## Matching a wanted minimum direct gap among crystals that contain sulfur

We search 10 crystals that contain sulfur for a minimum direct gap of 3.33 eV, allowing a deviation of 0.10 eV. The calculations, one candidate at a time, use HSE06@PBE in GPAW 26.7.0. Before these calculations, all structures were relaxed with a different method, PBE. The following table shows the known mean atomic mass of all candidates.

| candidate | structure | mean atomic mass (u) |
|---|---|---|
| Pb6Te2SeS3 | P2/m | 139.46 |
| Mg5ZnS6 | R3 | 31.61 |
| CdZnS2 | Pmc2_1 | 60.48 |
| TlAu3S2 | C2/m | 143.23 |
| HfS2 | Fd-3m | 80.87 |
| Mg3Zn3TeSe3S2 | P31m | 58.14 |
| Pb2SeS | P4mm | 131.36 |
| Cd2SO4 | P2/c | 45.84 |
| Zn3Cd2Hg3S8 | P3m1 | 79.95 |
| AlGaS3 | R-3 | 38.58 |

Since earlier results for crystals that contain sulfur show that those with a higher mean atomic mass mostly have a smaller minimum direct gap, we let the mean atomic mass guide our choice.

The calculation for CdZnS2, our first candidate, yields 2.44 eV. Too low. A crystal with a lower mean atomic mass should bring us closer, so we try Mg5ZnS6 with 31.61 u, which gives 4.12 eV. From the last two results, a linear estimate gives a mean atomic mass of roughly 45.19 u. Among the candidates left, Cd2SO4 is nearest with 45.84 u. The result is 3.28 eV. This matches the target of 3.33 eV, so the search stops after three runs.